Target: a band gap of 0.9 eV, within 0.1 eV. Candidates: 9 crystals that contain indium. Method: HSE06 in VASP 6.6.1, one candidate per run.

Each candidate has a volume per atom from earlier calculations. These are listed below.

| candidate | structure | volume per atom (Å³) |
|---|---|---|
| ZnIn2Se3S | Cm | 26.785 |
| GaInCuAgSe4 | I-4 | 24.990 |
| InAgSe2 | I-42d | 28.249 |
| InTlAg2S4 | I-4 | 25.256 |
| Zn2InPN4 | I-4 | 11.556 |
| In4CdP4S | R3m | 25.671 |
| ZnIn2SeS3 | Cm | 25.095 |
| Na2InH4IO4 | P4/nmm | 14.788 |
| GaInAg2O4 | P2/c | 13.400 |

Among crystals that contain indium, a larger volume per atom has mostly gone with a smaller band gap in earlier results. The search uses this as a guide. The first candidate is In4CdP4S. Its band gap comes out as 1.3 eV. Above target, so the next candidate is InAgSe2, with a larger volume per atom of 28.249 Å³. It gives 1.0 eV. This matches 0.9 eV within the tolerance. The search ends here.